The strain along [010] under uniaxial stress required for a prescribed volume per atom in HfTi2SiO8 (Pm)

The aim is to find the strain along [010] under uniaxial stress at which the volume per atom of HfTi2SiO8 (Pm) equals 10.28 Å³ to within 0.01 Å³. I use PBEsol calculations carried out with VASP. I could only run calculations at -1.5, 0, +1.5 and +3 %, so the answer is restricted to these settings.

I start at +3 % and obtain 10.34 Å³. At this point my result was too high. It is known that stretching a crystal usually gives it more volume, so the next setting I chose was +1.5 %, and it yielded 10.28 Å³. This matches the target of 10.28 Å³ within the tolerance, so I stopped the search after two runs.